Calculations with PBEsol in VASP 6.6.1 were used to find the biaxial strain in the (001) plane giving WMoO6 (P4mm) an in-plane stress of 9.0 GPa, within 0.8 GPa. No runs were possible between or beyond the listed settings, which were -2, -1, +1 and +2 %.

A first run at -2 % gave -8.2 GPa. The next setting, -1 %, was chosen on the side indicated by the fact that more stretching needs more tensile stress, as the value so far was too low. It gave -4.2 GPa. The last two runs, joined by a straight line, met the target near +2.3 %. The next run used +2 %, as near as was available, and gave 8.6 GPa. That met the target of 9.0 GPa within the tolerance, so the search stopped.